### The hunt through crystals of space group R3m that contain phosphorus for a given density

One by one, 12 crystals of space group R3m that contain phosphorus can be calculated with PET-MAD-S 1.6 in UPET. The question is which of them has a density of 4.80 g/cm³, within 0.10 g/cm³. The following table lists the known mean atomic mass of each candidate.

\begin{tabular}{lr}
\hline
candidate & mean atomic mass (u) \\
\hline
Al5SbAsP3 & 42 \\
Ga3In2As4P & 77 \\
ZnSiP2 & 39 \\
Ga2In3AsP4 & 68 \\
Au4PbP10 & 87 \\
Ga2In2SbP3 & 73 \\
GaCuPCl & 50 \\
AlGaAsP & 51 \\
B5P2N3 & 16 \\
AlInAsP & 62 \\
Zn2Pb2As3P & 100 \\
Ga7Sb2As4P & 76 \\
\hline
\end{tabular}

Within crystals of space group R3m that contain phosphorus, earlier results link a higher mean atomic mass to a higher density in most cases. That link steers the choice.

1. The first candidate is ZnSiP2, with a density of 3.37 g/cm³.
2. The result is too low. Aiming higher, we pick a candidate with a higher mean atomic mass, namely Ga2In3AsP4 with 68 u, and obtain 4.72 g/cm³.

That is close enough to the target to end the search, after two runs, with this crystal.